Calculations with PBEsol in VASP 6.6.1 are carried out at several settings of pressure in order to determine where the lattice parameter b of TaNb3O8 (C222) reaches 8.58 Å, within 0.02 Å. Calculations are available only at the following settings: 0, 4, 8 and 16 GPa.

An initial calculation at 0 GPa yields 8.73 Å. With the value too high, the relation that pressure usually shortens the lattice parameters determines the side on which to continue. The run at 4 GPa returns 8.62 Å. The change was in the correct direction but insufficient. Continuing to 8 GPa gives 8.52 Å. Since 4 GPa and 8 GPa are neighbours and their results fall on either side of 8.58 Å without meeting the tolerance, no further setting remains to be tried. Of the two, 4 GPa comes closest, with 8.62 Å. Interpolating linearly gives an estimate of about 5.6 GPa.

The table below lists each of the runs described above in the sequence in which they were carried out.

| pressure (GPa) | b (Å) |
|---|---|
| 0 | 8.73 |
| 4 | 8.62 |
| 8 | 8.52 |